For SnC (P6_3mc), the strain along [1-100] under uniaxial stress giving a volume per atom of 16.75 Å³ within 0.01 Å³ is located with PBE calculations in SIESTA. The accessible settings are limited to -2.4, -1.6, -0.8 and 0 %.

Starting at 0 %, the result is 16.84 Å³. Because stretching a crystal usually gives it more volume, a value that is too high calls for -0.8 %. This gives 16.75 Å³. This meets the target within tolerance, which ends the search.